Here I determine, with PBE calculations in VASP 6.6.1, the biaxial strain in the (10-10) plane at which TaN (P-62m) has a mean nearest-neighbour distance of 2.0948 Å within 0.0005 Å. Only the settings -1.5, -0.75, 0, +0.75 and +1.5 % can be calculated here.

Starting at 0 %, I get 2.0937 Å. So far the result is too low, and stretching a crystal usually moves its atoms apart. I therefore tried +1.5 % next and got 2.0988 Å. Since the target falls between the runs at 0 % and +1.5 %, I run next at +0.75 % in between and get 2.0962 Å. None of the available settings gives a result within the tolerance. The target of 2.0948 Å sits between the values for 0 % and +0.75 %, which are neighbours. Of the two, 0 % is closer, at 2.0937 Å. Drawing a straight line between them, I estimate the target at about +0.33 %.